To find the biaxial strain in the (10-10) plane giving SrGaSiH (P3m1) a mean nearest-neighbour distance of 2.0787 Å (tolerance 0.0020 Å), a series of PET-MAD-S 1.6+D3(BJ) calculations was run in UPET 0.3.1. Runs are limited to -2.4, -1.2, 0, +1.2 and +2.4 %.

A first calculation at -1.2 % yields 2.0837 Å. Given that the present value is too high and that stretching a crystal usually moves its atoms apart, the appropriate next setting is -2.4 %. It gives 2.0730 Å. The search ends without a match. Between the adjacent settings -2.4 % and -1.2 % the result crosses the target of 2.0787 Å, yet both results lie outside the tolerance. Best result: 2.0837 Å, at -1.2 %. Estimated setting for 2.0787 Å by linear interpolation: about -1.8 %.